We want the biaxial strain in the (001) plane that brings the strain normal to the plane of ZnS (zinc blende) to -3.77 %, with a tolerance of 0.40 %. To find it, we run calculations with Stillinger-Weber in LAMMPS at several settings. For this exercise, a calculation can be done at -3, -1.5, +1.5 and +3 %, but not in between or beyond these values.

Run one is at +1.5 % and yields -1.84 %.

The current value is too high, and a crystal that is stretched in a plane usually gets thinner across it. Both together point to +3 % as the next setting. Running it gives -3.63 %. That is within the tolerance of the target, so no further runs are needed.